**Crystals of space group Cmc2_1: which one has the wanted Debye temperature**

We look for a Debye temperature of 150.9 K, within 20.0 K, among 14 crystals of space group Cmc2_1. One crystal is calculated at a time. The method is PET-OMat-S, and the program is UPET 0.3.1.

For reference, the table gives the mean nearest-neighbour distance of all candidates. The numbers are from earlier calculations.

```
candidate    mean nearest-neighbour distance (Å)
TaNbN2                                    2.2364
Li2La2GaSi2                               2.7498
Al2InAs3                                  2.5109
Al3PN2                                    1.9929
Al3P2N                                    2.0809
Cu2GeSe2S                                 2.3285
MgZn2Se2S                                 2.4243
ZrTi3Si4                                  2.5072
Ba2PbP2                                   2.9493
Al2InN3                                   1.9441
Ag2GeTe3                                  2.6895
Li2La2Si2Sn                               2.7871
Al2InP3                                   2.4119
B3P2N                                     1.7169
```

The choice of candidate relies on earlier results for crystals of space group Cmc2_1. In those results, the Debye temperature is mostly lower where the mean nearest-neighbour distance is larger.

The search starts with ZrTi3Si4. The result is 582.1 K. This is too high. So a crystal with a larger mean nearest-neighbour distance is next: Li2La2Si2Sn, with 2.7871 Å. It gives 319.5 K. The result is above the target. The next candidate should have a larger mean nearest-neighbour distance. That is Ba2PbP2, at 2.9493 Å, which gives 165.6 K. The result is within the tolerance of the target. This crystal is the answer, found after three runs.